Runs with PBE in the unnamed code determine at which pressure the density of Cs2Pb2I3Cl3 (P-4m2) equals 4.886 g/cm³, within 0.050 g/cm³. For this question, the workflow performs runs at 0, 1.5, 3 and 6 GPa and at no intermediate setting.

We start at 0 GPa and obtain 4.254 g/cm³.

The current result is too low, and pressure raises the density. The next run therefore uses 3 GPa and yields 4.855 g/cm³. That is within the tolerance, which ends the search after two runs.